Goal: an ionisation energy of 4.82 eV, with a tolerance of 0.10 eV. Candidates: 13 films that contain calcium. Method: PBEsol in GPAW, one crystal per run. Candidates and their band gap, from earlier calculations:

| candidate | crystal structure | film | band gap (eV) |
|---|---|---|---|
| CaSe(001) | rock salt | 14.7 Å | 2.031 |
| CaTiO3(001) | Pnma | 10.7 Å | 2.768 |
| Ca3In2As4(001) | Pnnm | 4.3 Å | 0.949 |
| CaHF(110) | half-Heusler | 9.5 Å | 3.859 |
| Rb2CaH3F(001) | – | 15 Å, F at the surface | 2.957 |
| Ca2Si2As3Br3(010) | Cm | 8.2 Å | 1.127 |
| SrCaSbI(110) | P4/mmm | 16.5 Å | 0.220 |
| SrCa2F6(100) | I4/mmm | 3.9 Å | 6.011 |
| Rb2CaH4(001) | I4/mmm | 7.3 Å | 2.961 |
| Ca2TeSe(11-20) | R3m | 4.7 Å | 2.554 |
| CaMg2Bi2(0001) | P-3m1 | 7.6 Å | 0.738 |
| Ca4SbAsO(100) | I4mm | 9.1 Å | 0.348 |
| CaAlCuSb2(11-20) | P3m1 | 4.4 Å | 1.222 |

Among films that contain calcium, those with a larger band gap mostly have a higher ionisation energy, according to earlier results. The choice follows that.

A first run on Ca3In2As4(001) returns an ionisation energy of 4.45 eV. Below target, so CaAlCuSb2(11-20) is chosen for its larger band gap of 1.222 eV. It yields 4.58 eV. To bring the value up, the next candidate has a larger band gap: CaSe(001) (2.031 eV). It returns 4.78 eV. Done in three runs: this crystal is the one that was looked for.